Using PBEsol in Quantum ESPRESSO 7.5, we search for the biaxial strain in the (0001) plane that brings the density of InN (wurtzite) to 7.091 g/cm³, accepting any result within 0.020 g/cm³. We can run the calculation at -3, -1.5, 0, +1.5 and +3 %, but not at settings between these values.

A first run at 0 % yields 6.947 g/cm³. Our current value was too low. Physics helps here: stretching a crystal usually lowers its density. That fixes the side of the next setting, -1.5 %, and the run there gave 7.077 g/cm³. That meets the target of 7.091 g/cm³ within the tolerance, which ends the search after two runs.